Using PBE in Elk 10.4.9, we look for the biaxial strain in the (0001) plane at which MgZnO2 (R-3m) has a minimum direct gap of 2.82 eV, give or take 0.01 eV. All calculations start from structures relaxed with PBEsol. The workflow supports runs at 0, +0.8, +1.6 and +2.4 % and at no other settings.

At +1.6 %, the first run gives 2.88 eV. That is too high, and one run does not tell us which way to go, so we try a second run at 0 %. It gives 2.99 eV. Following a straight line through the last two runs, the target falls at about +2.47 %. So the next run is at +2.4 %, the nearest available setting, giving 2.82 eV. With that, the result is within the tolerance and the search is done.